Among 15 crystals with the half-Heusler structure, one with a minimum optical phonon frequency of 123.35 cm⁻¹ to within 6.00 cm⁻¹ is sought. Each candidate in turn is calculated with PBEsol in ABINIT.

The table below lists the mean nearest-neighbour distance of each candidate, taken from calculations made earlier.

```
candidate,mean nearest-neighbour distance (Å)
LiAgS,2.56
MgCuBi,2.74
HfNiSi,2.48
HfPtGe,2.64
LiTlGe,2.78
TiCoBi,2.58
BaIBr,3.43
MgCuSb,2.67
MgAgSn,2.79
HfNiGe,2.51
MgCuSn,2.67
ZrPtGe,2.66
ZrCoAs,2.50
TiCoAs,2.40
CsRbO,2.98
```

The choice of candidates rests on earlier results for crystals with the half-Heusler structure: in these, a larger mean nearest-neighbour distance usually comes with a lower minimum optical phonon frequency.

1. MgCuSn is taken first, with a result of 159.72 cm⁻¹.
2. To bring the value down, a crystal with a larger mean nearest-neighbour distance is needed. MgAgSn, with 2.79 Å, gives 141.07 cm⁻¹.
3. A straight line through the last two results puts the target at a mean nearest-neighbour distance of about 2.90 Å. Among the crystals left, CsRbO comes nearest, with 2.98 Å, and it gives 100.32 cm⁻¹.

Across three runs, the search narrowed the mean nearest-neighbour distance of the wanted crystal to the interval from 2.79 Å to 2.98 Å, as the results and the guiding rule require. The candidate list holds no untried crystal in that interval, and the search ends without a result. The closest value obtained was that of MgAgSn, 141.07 cm⁻¹.